Exercise: which of 11 crystals of two elements has a density of 18.749 g/cm³, within 0.600 g/cm³? The density is calculated with SCAN in VASP 6.6.1, one candidate at a time.

Each candidate's mean atomic mass is available from the start:

| candidate | mean atomic mass (u) |
|---|---|
| CdSe (zinc blende) | 95.69 |
| RuSi (NiAs type) | 64.58 |
| NbIr3 (Cu3Au type) | 167.39 |
| ZrHg3 (Cu3Au type) | 173.25 |
| AlRh (CsCl type) | 64.95 |
| RhIr (R-3m) | 147.56 |
| Ge3C (P3m1) | 57.48 |
| TiSi (P4/nmm) | 37.98 |
| AgPt3 (Cu3Au type) | 173.28 |
| NaP (P4/mmm) | 26.98 |
| SiGe2 (C2/m) | 57.78 |

Earlier results for crystals of two elements show mean atomic mass and density mostly rising together: a higher mean atomic mass, a higher density. The next candidate is chosen accordingly.

The search begins with SiGe2, giving 4.396 g/cm³. Too low, so the next pick has a higher mean atomic mass: ZrHg3, 173.25 u, giving 13.650 g/cm³. To bring the value up, we choose a higher mean atomic mass. AgPt3 has 173.28 u and gives 18.968 g/cm³. This crystal meets the tolerance and ends the search.